This search looks among 8 crystals that contain tantalum for a density of states near the Fermi level of 0.310 states/eV per atom, within 0.030 states/eV per atom, calculating one candidate at a time with PBE in ABINIT 10.8.3.

Below, the known mean atomic mass is given for each candidate.

```
candidate   structure  mean atomic mass (u)
TaSiGe2         P-4m2                    89
TaVC2           P-6m2                    64
Li2TaOsO6          R3                    48
HfTa           P4/mmm                   180
TaNbRhRu5        Pmm2                   110
TaAlWC            R3m                   101
Ta2RuN3         P-62m                    84
Ta2Nb2MoC5       R-3m                    70
```

Among crystals that contain tantalum, a higher mean atomic mass has mostly gone with a higher density of states near the Fermi level in earlier results. The search uses this as a guide.

Starting with TaVC2, the density of states near the Fermi level comes out as 0.477 states/eV per atom.

Li2TaOsO6 follows, as its mean atomic mass of 48 u is lower and the last result was too high. The result is 0.290 states/eV per atom.

This matches the target of 0.310 states/eV per atom within the tolerance, and after two runs the crystal sought has been found.